# Which biaxial strain in the (0001) plane gives the wanted density for NaBiS2 (R-3m)

The task is to find the biaxial strain in the (0001) plane at which the density of NaBiS2 (R-3m) reaches 5.26 g/cm³, within 0.01 g/cm³. Calculations with PET-OMAD-S in UPET 0.3.1 answer it. Only -1.5, -1, -0.5 and 0 % can be used. Other settings are not available for runs.

The search starts at 0 %. The result is 5.23 g/cm³. So far the result is too low. Since stretching a crystal usually lowers its density, the search moves to −0.5 %. That run gives 5.26 g/cm³. That is close enough to 5.26 g/cm³. No further runs are needed.